**Finding a crystal with a target minimum direct gap among sheets that contain gallium**

The question here is which of 12 sheets that contain gallium has a minimum direct gap of 1.453 eV, within 0.060 eV. The minimum direct gap was calculated with PBE+D3(BJ) in GPAW, for one candidate at a time.

The table below gives the mean nearest-neighbour distance for each candidate, as obtained in earlier calculations.

```
candidate,form,mean nearest-neighbour distance (Å)
Ga3InSe2S2,2 layers,2.42
GaN,single layer,1.88
Ga5InSe6,2 layers,2.49
GaInS2,"turned 180°, S over In",2.45
GaInTe2,"parallel, Te over Ga",2.69
AlGaIn2Te2Se2,2 layers,2.58
AlGaCl6,2 layers,2.34
Ga4TeSe3,single layer,2.49
GaSe,"turned 180°, Se over a hollow",2.47
Ga8Se5S3,2 layers,2.41
GaSbSe2S,single layer,2.63
Ga3TeSe2,2 layers,2.50
```

The choice is guided by earlier results for sheets that contain gallium: those with a larger mean nearest-neighbour distance mostly have a smaller minimum direct gap.

Starting with GaInTe2, we obtain a minimum direct gap of 0.947 eV. This is too low, so the next candidate should have a smaller mean nearest-neighbour distance. We chose AlGaIn2Te2Se2, with a mean nearest-neighbour distance of 2.58 Å, which gives 0.879 eV. The result for AlGaIn2Te2Se2 moved away from the target, against the rule of thumb, so the mean nearest-neighbour distance is not all that matters here. The search continues nonetheless. Since the result is too low, we moved to a smaller mean nearest-neighbour distance and calculated Ga3InSe2S2 (2.42 Å), obtaining 1.631 eV. From the last two results, a straight line suggests a mean nearest-neighbour distance of about 2.46 Å. The nearest candidate still available is GaInS2, with 2.45 Å, and its result is 1.543 eV. Too high a value calls for a larger mean nearest-neighbour distance. The next candidate is GaSe, at 2.47 Å, and it gives 1.520 eV. This is too high, so the next candidate should have a larger mean nearest-neighbour distance. We chose Ga5InSe6, with a mean nearest-neighbour distance of 2.49 Å, which gives 1.418 eV. That matches the target of 1.453 eV, so this is the crystal sought, found after six runs.